The target is a strain normal to the plane of 3.042 % for CdSnO3 (R32), with a tolerance of 0.300 %. The biaxial strain in the (0001) plane is varied between runs, each calculated with MACE-MPA-0 in MACE. At settings other than -3, -1.5, +1.5 and +3 %, no runs could be done.

Starting at -1.5 %, one obtains 1.483 %. It is known that a crystal that is stretched in a plane usually gets thinner across it. With the current value too low, the search therefore moves to -3 %, where the result is 3.035 %. This result is close enough to the target of 3.042 %, so the search stops here, after two runs in total.